Among 12 crystals of space group P4/mmm, a crystal with a volume per atom within 0.7 Å³ of 23.1 Å³ is sought. Each candidate is calculated in turn with PBEsol, using VASP 6.6.1. Each candidate's mean atomic mass is known beforehand and is given here.

```
candidate  mean atomic mass (u)
LaAgS2                       78
ZrTiN2                       42
CsAsH4                       35
MgTlBr5                      90
FeSi2                        37
Al3Au                        69
NaScSe2                      56
BeAsI5                      103
WSnO5                        55
TlAsF4                       59
Si3Br                        41
CsPbCl3                      89
```

The choice is guided by earlier results for crystals of space group P4/mmm, in which a higher mean atomic mass mostly coincides with a larger volume per atom.

The first candidate is CsAsH4, with a volume per atom of 13.5 Å³.

The result falls short of the target. The next candidate therefore has a higher mean atomic mass: TlAsF4 (59 u), which gives 14.8 Å³.

This lies below the target. With its higher mean atomic mass of 78 u, LaAgS2 is calculated next and gives 22.8 Å³.

This crystal meets the target of 23.1 Å³ within the tolerance, and the search stops.